**Search over pressure for a target mean nearest-neighbour distance of Ta4NbC5 (I4/mmm)**

At which pressure does the mean nearest-neighbour distance of Ta4NbC5 (I4/mmm) come to 2.2272 Å, within 0.0009 Å? Runs with PBE in VASP were made to find out. No runs were possible between or beyond the listed settings, which were 0, 2, 4 and 8 GPa.

A first run at 4 GPa gave 2.2235 Å. The value so far was too low. Since pressure usually brings the atoms closer together, the next run used 0 GPa, which gave 2.2323 Å. A straight line through the last two runs reached the target at about 2.3 GPa. The nearest setting available, 2 GPa, gave 2.2278 Å. With this the target was reached within the tolerance. The search took three runs in total.